Using PBE in Quantum ESPRESSO 7.5, we look for the biaxial strain in the (0001) plane at which ZnCo (WC type) reaches a density of 8.24 g/cm³, allowing a deviation of 0.01 g/cm³. Runs exist for 0, +0.75, +1.5 and +2.25 % and for no other settings, so the question has to be answered on this grid.

The search begins at 0 %, where the value is 8.43 g/cm³. As stretching a crystal usually lowers its density, and the present value is too high, the search moves towards +1.5 %. With this setting we obtain 8.27 g/cm³. The change was in the right direction, yet too small. Going further, to +2.25 %, gives 8.20 g/cm³. The search therefore ends without a setting that reaches the target within the tolerance. The results for +1.5 % and +2.25 %, which sit next to each other in the range, bracket the target of 8.24 g/cm³, but both lie outside the tolerance. The best we can report is +1.5 %, with 8.27 g/cm³, and a linear interpolation places the target at roughly +1.82 %.